## Volume per atom of TaNbCN (P3m1) as a function of pressure

The question is this. At what pressure does the volume per atom of TaNbCN (P3m1) reach 10.894 Å³, within 0.010 Å³? We answer it with PET-MAD-S 1.6 calculations in UPET. Bear in mind that the runs are limited to 0, 2.5, 5 and 7.5 GPa.

We start at 2.5 GPa. The result is 10.802 Å³.

The current value is too low. It is known that pressure lowers the volume per atom. This points towards 0 GPa, which gives 10.900 Å³. This meets the target of 10.894 Å³. We stop here.